Locating, among crystals that contain sulfur, a crystal of given elastic constant C33

Which of 9 crystals that contain sulfur reaches an elastic constant C33 of 80.74 GPa, within 3.00 GPa? To answer this, I computed the elastic constant C33 of one candidate at a time with PBE+D4 in CP2K. From earlier calculations, I compiled the formation energy of all candidates, as listed below.

```
candidate,formation energy (eV/atom)
Al4TeSe2S (P3m1),-0.62
Al2SeS (P-6m2),-0.81
Li4SeS (R-3m),-1.33
In4TeSe2S (P3m1),-0.46
GaInS2 (P-6m2),-0.67
ZnHgS2 (P-4m2),-0.57
In2SeS (P-6m2),-0.56
Zn3HgSe2S2 (P3m1),-0.63
La2Se2S (P-6m2),-1.79
```

I chose candidates using a trend seen in earlier results for crystals that contain sulfur: those with a higher formation energy mostly have a lower elastic constant C33. My first calculation was for In4TeSe2S, giving 40.88 GPa. That is too low. Moving to a lower formation energy, I calculated Al2SeS, whose formation energy is −0.81 eV/atom, and found 41.60 GPa. With the result too low, I selected Li4SeS, which has a lower formation energy of −1.33 eV/atom. It yielded 79.31 GPa. This agrees with 80.74 GPa within the tolerance, so no further candidates needed to be examined.